Screening crystals that contain cadmium for a set formation energy

Candidate by candidate, PBEsol calculations in GPAW 26.7.0 test 14 crystals that contain cadmium for a formation energy within 0.0600 eV/atom of −0.7011 eV/atom.

The search can draw on the mean atomic mass, known for all candidates and listed below.

```json
[
  {"candidate": "Cd3SiS", "structure": "P3m1", "mean atomic mass (u)": 79.47},
  {"candidate": "CdSiSb2", "structure": "I-42d", "mean atomic mass (u)": 96.00},
  {"candidate": "ZnCdHg2Te4", "structure": "Pmm2", "mean atomic mass (u)": 136.17},
  {"candidate": "Mg4CdS5", "structure": "P3m1", "mean atomic mass (u)": 36.99},
  {"candidate": "CdPbO3", "structure": "cubic perovskite", "mean atomic mass (u)": 73.52},
  {"candidate": "CdCuO2", "structure": "P4/nmm", "mean atomic mass (u)": 51.99},
  {"candidate": "Zn2CdHg3Te6", "structure": "Cm", "mean atomic mass (u)": 134.21},
  {"candidate": "MgCdPt4", "structure": "P-6", "mean atomic mass (u)": 152.84},
  {"candidate": "CdPbSb4O12", "structure": "P-31m", "mean atomic mass (u)": 55.48},
  {"candidate": "CdCu2SnO4", "structure": "Imm2", "mean atomic mass (u)": 52.78},
  {"candidate": "MgCdSe2", "structure": "Pmc2_1", "mean atomic mass (u)": 73.66},
  {"candidate": "Al4CdCuO8", "structure": "F-43m", "mean atomic mass (u)": 29.42},
  {"candidate": "Al2Ga2CdHgTe8", "structure": "C2", "mean atomic mass (u)": 109.09},
  {"candidate": "Zn2CdS3", "structure": "P3m1", "mean atomic mass (u)": 56.56}
]
```

Among crystals that contain cadmium, a higher mean atomic mass mostly goes with a higher formation energy, according to earlier results. The search uses this to pick its next candidate.

1. We begin with CdPbO3, which gives −0.4864 eV/atom.
2. To bring the value down, we try CdPbSb4O12, with a mean atomic mass of 55.48 u, which is lower. It returns −1.4588 eV/atom.
3. That is too low, so we pick a crystal with a higher mean atomic mass: Zn2CdS3, with 56.56 u. It gives −0.7407 eV/atom.

With that, the search finds its crystal and ends.